The strain along [0001] under uniaxial stress required for the volume per atom of InAlSb2 (R3m) to reach 31.79 Å³, within a tolerance of 0.01 Å³, is located by a series of SevenNet-0+D3(BJ) runs in SevenNet 0.13.0. Runs could be performed at -3, -2, -1 and 0 % only.

The first run, at -1 %, gives 31.89 Å³. -2 % was tried next, because the value so far was too high and stretching a crystal usually gives it more volume. It gave 31.79 Å³. The tolerance is therefore satisfied, and the search was completed after two runs.